Biaxial strain in the (111) plane required for a target band gap in ZnO (zinc blende)

For ZnO (zinc blende), the biaxial strain in the (111) plane giving a band gap of 1.78 eV, within 0.01 eV, is located through G0W0@PBE calculations in VASP 6.6.1. All structures had been relaxed with PBEsol before these calculations. The answer must come from runs at 0, +1, +2 and +3 %, since these are the only settings that can be computed.

A first calculation at 0 % yields 1.81 eV. The first run already used a setting at the end of the range, and its value came out too high. That leaves only the settings on one side of it, so the next run uses +2 %. It gives 1.67 eV. Next is +1 %, between 0 % and +2 %, which bracket the target. It gives 1.76 eV. Look at 0 % and +1 %. No other setting lies between them. The target of 1.78 eV falls between their results. But both results miss the tolerance. So the search ends with +1 % as the closest, at 1.76 eV. Drawing a straight line between the two results gives about +0.6 %.